This search asks which share of Ge replaced by C gives SiGe (zinc blende) a density of 3.83 g/cm³, within 0.01 g/cm³. The calculations are done with SevenNet-l3i5 in SevenNet. Runs can be done at 0, 25, 50, 75 and 100 %, but not at any setting in between or beyond.

Our starting point is 75 %, which gives 3.56 g/cm³. Since the result is too low and the direction is not yet known, we make a second run at 50 %. The result is 3.77 g/cm³.

We are getting closer but are not there yet. A run further on, at 0 %, gives 3.82 g/cm³. This lies within the tolerance, and we stop here after three runs.

All runs from this study are collected in the following table, from first to last.

| share replaced (%) | density (g/cm³) |
|---|---|
| 75 | 3.56 |
| 50 | 3.77 |
| 0 | 3.82 |